The question here is which share of I replaced by Br brings the band gap of CrI3 (single layer) to 1.63 eV, within 0.03 eV. I ran r2SCAN in the unnamed code to find it. Before these calculations I relaxed the structures with PBEsol. The available runs cover 0, 16.7, 66.7, 83.3 and 100 % and nothing in between.

The first run, at 66.7 %, gives 1.95 eV. Since the result is too high and one point gives no direction, I add a run at 16.7 %. It gives 1.68 eV. Drawing a straight line through the last two results puts the target at about 7 %. At 0 %, the nearest setting I can use, the result is 1.61 eV. This lies close enough to the target of 1.63 eV, and I stopped after three runs.